This section asks which biaxial strain in the (0001) plane gives Al3GaS6 (R3) a volume per atom of 17.806 Å³, within 0.030 Å³. Each run is a PBE calculation in VASP. Runs can be carried out at -0.8, 0, +0.8 and +1.6 % but not in between or beyond these settings.

The search begins at +1.6 %, with a result of 18.211 Å³.

So far the value is too high. Since stretching a crystal usually gives it more volume, the next run moves to the side that this points to, with 0 %, and gives 17.808 Å³. This meets the tolerance, and the search ends here, having taken two runs in total.